We look for the biaxial strain in the (110) plane that gives Zn2SeS (P-4m2) a band gap of 1.84 eV, within 0.01 eV, using revPBE+D3 calculations in SIESTA 5.4.2. The available runs cover 0, +0.8, +1.6 and +2.4 % and nothing in between.

At +1.6 %, the first calculation yields 1.87 eV.

To see which way the value moves after a first result that is too high, we add a run at +2.4 % and obtain 1.82 eV.

Between +1.6 % and +2.4 %, neighbours among the available settings, the results bracket the target of 1.84 eV without either landing inside the tolerance. +2.4 % comes closest, at 1.82 eV. Linear interpolation places the target at about +2.08 %.